Sought: the biaxial strain in the (0001) plane that brings the density of MgCdTeS (P3m1) to 4.449 g/cm³, within 0.009 g/cm³. Each run uses PET-OMAD-S in UPET 0.3.1. Only the settings -3.6, -2.4, -1.2 and 0 % are available for calculation, and no values in between can be run.

At -1.2 %, the first calculation gives 4.384 g/cm³. It is known that stretching a crystal usually lowers its density. Because the current value is too low, the next run used -3.6 % and obtained 4.513 g/cm³. By a straight line through the last two runs, the target lies at about -2.4 %. Taking the nearest setting, -2.4 %, the result is 4.449 g/cm³. This is within the tolerance. The search is complete after three runs.